The aim here is to find the biaxial strain in the (001) plane at which CdTe (rock salt) attains a density of 7.736 g/cm³, to within 0.020 g/cm³. The answer comes from calculations with PBEsol, run in GPAW. Calculations are available only at the following settings: -4.5, -3, -1.5 and 0 %.

A first calculation at 0 % yields 7.442 g/cm³. It is well established that stretching a crystal usually lowers its density. As the current result was too low, the setting -3 % was the sensible next choice, and it returned 7.728 g/cm³. This meets the target within the tolerance, and two runs were needed in all.